Using SevenNet-l3i5 in SevenNet, we calculate the volume per atom of 10 crystals that contain magnesium one by one until a value of 14.5 Å³, within 0.7 Å³, is found.

Before the search begins, the mean atomic mass is known for all candidates. The values are listed below.

| candidate | structure | mean atomic mass (u) |
|---|---|---|
| MgZn2CdSe4 | P3m1 | 72.92 |
| Mg3Ag2P2Te | P4/mmm | 59.78 |
| MgMnCo2Ag2 | P2_1/m | 68.81 |
| Sr2MgSi2O7 | P-42_1m | 30.64 |
| Ca3MgO | Pm-3m | 32.11 |
| SrCaMg4Bi4 | P2/m | 106.08 |
| MgGeAs2 | Pna2_1 | 61.69 |
| MgCd4O5 | Cm | 55.39 |
| Mg2Hg3Te5 | Imm2 | 128.84 |
| Mg3Ni8Pd | P-4m2 | 54.07 |

To guide the choice, we rely on earlier results for crystals that contain magnesium: in these, a higher mean atomic mass is mostly found together with a larger volume per atom.

We begin with Ca3MgO, whose volume per atom comes out at 25.5 Å³. This is too high, so the next candidate should have a lower mean atomic mass. We take Sr2MgSi2O7, with a mean atomic mass of 30.64 u, and obtain 14.3 Å³. The result agrees with the target within the tolerance, so the search ends with this crystal.